# BaTiO3 (P4mm): adjusting biaxial strain in the (110) plane to reach a given volume per atom

This entry determines, by PBEsol calculations in the unnamed plane-wave code, the biaxial strain in the (110) plane at which BaTiO3 (P4mm) attains a volume per atom of 12.37 Å³ within 0.02 Å³. I can only run calculations at the following settings: -2.4, -1.6, -0.8 and 0 %.

The first run, at 0 %, gives 12.65 Å³.

Because stretching a crystal usually gives it more volume, a value that is too high tells me which side to search. I choose -1.6 % and obtain 12.36 Å³.

The result falls inside the tolerance, and I stop the search at this point.